Matching a formation energy within crystals of three elements

Among 12 crystals of three elements, one with a formation energy of -0.32 eV/atom (tolerance 0.05 eV/atom) is wanted. Candidates are calculated singly with PBEsol in VASP.

The candidates and their known mean atomic masses are listed here.

| candidate | mean atomic mass (u) |
|---|---|
| Si4Ge3Sn5 (P3m1) | 77.0 |
| Zn3Te2S (C222) | 80.6 |
| PdPt2Si (Pmc2_1) | 131.2 |
| Ir3WO8 (P2/m) | 74.0 |
| CeCuSn (P6_3mc) | 107.5 |
| RbLiSe (P4/nmm) | 57.1 |
| LiBiTe2 (R3m) | 117.8 |
| RuPbO3 (I4/mcm) | 71.3 |
| Pb2TeSe (P-4m2) | 155.2 |
| CaZn3O4 (I-42m) | 37.5 |
| GaIr2Bi (P-6m2) | 165.8 |
| ScHfGa4 (Pmmm) | 83.7 |

Earlier results for crystals of three elements show that those with a higher mean atomic mass mostly have a higher formation energy. This guides the choice of the next candidate.

For Zn3Te2S, the first candidate, the calculated formation energy is -0.49 eV/atom. Since the value is too low, we choose ScHfGa4, whose mean atomic mass is higher at 83.7 u. The result is -0.50 eV/atom. The result for ScHfGa4 moved away from the target, against the rule of thumb, so the mean atomic mass is not all that counts. Since the value is too low, we choose LiBiTe2, whose mean atomic mass is higher at 117.8 u. The result is -0.33 eV/atom. It is the crystal that was looked for, found after three runs.